# Looking among crystals that contain silver for one with a given minimum direct gap

Which of these 16 crystals that contain silver has a minimum direct gap of 1.550 eV, give or take 0.200 eV? One candidate at a time, G0W0@PBE calculations in VASP 6.6.1 answer that. Structures came from an earlier relaxation with PBEsol.

Below is the mean atomic mass of each candidate, which is known in advance.

```
candidate          structure  mean atomic mass (u)
NaNb2AgO6                 R3                  41.3
GaAgTeSe                  Cc                  96.0
ScAgO2              P6_3/mmc                  46.2
KAg2PS4                I-42m                  51.8
AlAgO2              P6_3/mmc                  41.7
AgNO3                    R3m                  34.0
ScInAg2O4              P-3m1                  54.9
CoAgO2              P6_3/mmc                  49.7
InCd2AgSe4             I-42m                  95.4
MgAgF3      cubic perovskite                  37.8
Ta2CuAgO6                R32                  62.9
MgAgHBr2                Pmmm                  58.6
AgPO3                    R3m                  37.4
K2AgCl3                P-3m1                  48.7
AlGaAg2O4              P-3m1                  47.1
AlAgS2                  P3m1                  49.7
```

To pick the next candidate, it helps that earlier results for crystals that contain silver show the minimum direct gap mostly falling as the mean atomic mass rises: a higher mean atomic mass tends to mean a smaller minimum direct gap.

I began with MgAgF3 and got a minimum direct gap of 5.778 eV. That is too high, so a crystal with a higher mean atomic mass comes next: InCd2AgSe4, whose mean atomic mass is 95.4 u. It gives 0.826 eV. The value falls short, so the choice falls on MgAgHBr2, which has a lower mean atomic mass of 58.6 u. It gives 3.813 eV. Since the result is above the target, I picked Ta2CuAgO6, with a higher mean atomic mass of 62.9 u, and got 1.523 eV. Close enough: this is the crystal that was wanted.